# Finding a crystal with a given Debye temperature among crystals of space group I4/m

We are looking for a Debye temperature of 347.7 K, within 20.0 K, among 8 crystals of space group I4/m. The Debye temperature is calculated for one crystal at a time, with PBE in VASP.

For each candidate, the volume per atom is known from earlier calculations and is shown in the table.

```json
[
  {"candidate": "Mg4ZnO5", "volume per atom (Å³)": 9.7},
  {"candidate": "Sc4InN5", "volume per atom (Å³)": 11.8},
  {"candidate": "YSc4N5", "volume per atom (Å³)": 12.2},
  {"candidate": "Tl2Te5", "volume per atom (Å³)": 37.7},
  {"candidate": "YIn4N5", "volume per atom (Å³)": 13.4},
  {"candidate": "Mg4ZnS5", "volume per atom (Å³)": 17.6},
  {"candidate": "Mg4ZnSe5", "volume per atom (Å³)": 20.6},
  {"candidate": "YAl4N5", "volume per atom (Å³)": 9.9}
]
```

Earlier results for crystals of space group I4/m show that those with a larger volume per atom mostly have a lower Debye temperature. We use this to guide the choice.

Our first calculation is for Mg4ZnS5, and it gives a Debye temperature of 512.8 K.

Since the result exceeds the target, the next candidate has a larger volume per atom. This is Mg4ZnSe5 (20.6 Å³), which gives 360.3 K.

This crystal meets the target, and we have found it after two runs.